NaCrO2 (C2/m): which strain along [001] under uniaxial stress gives a density of 4.476 g/cm³, to within 0.005 g/cm³? Calculations with PBEsol in VASP should answer this. The available settings are -1.5, 0, +1.5 and +3 %. No runs are possible between or beyond them.

Run 1, at 0 %, gives 4.443 g/cm³.

The result is too low, and stretching a crystal usually lowers its density. Moved to −1.5 % accordingly, which gives 4.479 g/cm³. Inside the tolerance, so search finished. Total: two runs.